### In search of the right thickness of a film with (110) faces: the electron affinity of KCl (CsCl type)

At which thickness of a film with (110) faces does the electron affinity of KCl (CsCl type) come to 0.731 eV, within 0.004 eV? I tried to answer this with r2SCAN calculations in VASP. I could only run the calculations at 7.9, 10.6, 13.2 and 15.9 Å, so the answer has to come from those settings.

I began with 10.6 Å, which gives 0.759 eV. Since the value is too high and one run cannot show the direction, I added a run at 15.9 Å. It gives 0.718 eV. 10.6 Å and 15.9 Å lie on either side of the target, so 13.2 Å is the natural next step. It gives 0.734 eV. This is within the tolerance, so the search is over.

I have gathered all of these runs in the table that follows, listed in the order I ran them.

```
thickness (Å)  electron affinity (eV)
10.6                            0.759
15.9                            0.718
13.2                            0.734
```